There are 11 films that contain tin to choose from. The aim is a work function of 4.0 eV, within 0.1 eV. Candidates are calculated one after the other with PBEsol in VASP.

Earlier calculations give the mean nearest-neighbour distance for every candidate. The following table lists them.

| candidate | crystal structure | film | mean nearest-neighbour distance (Å) |
|---|---|---|---|
| Ti3Sn(001) | Cmcm | 7.0 Å | 2.78 |
| NiCuAgSn(100) | Pmn2_1 | 8.7 Å | 2.59 |
| TiCo2Sn(110) | Heusler | 6.4 Å | 2.49 |
| Si2Sn(110) | I4/mmm | 9.4 Å | 2.64 |
| In5Sn(010) | C2/m | 3.4 Å | 3.01 |
| GaCu6Sn(0001) | – | 8 Å, Ga at the surface | 2.57 |
| InAgSn(11-20) | P3m1 | 8.4 Å | 2.83 |
| Ni2AgSn(110) | Heusler | 8.6 Å | 2.59 |
| MgSnAs2(11-20) | R3m | 6.4 Å | 2.56 |
| FeSn2(101) | I4/mcm | 8.1 Å | 2.57 |
| Cu2AgSn(100) | Pmn2_1 | 8.9 Å | 2.65 |

We draw on earlier results for films that contain tin. In these, a larger mean nearest-neighbour distance usually comes with a smaller work function. The search is guided accordingly. First, GaCu6Sn(0001) is calculated. Its work function is 4.8 eV. The result lies above the target. We therefore turn to a crystal with a larger mean nearest-neighbour distance: In5Sn(010), at 3.01 Å. Its value is 4.1 eV. With this result the target is met. The search ends here.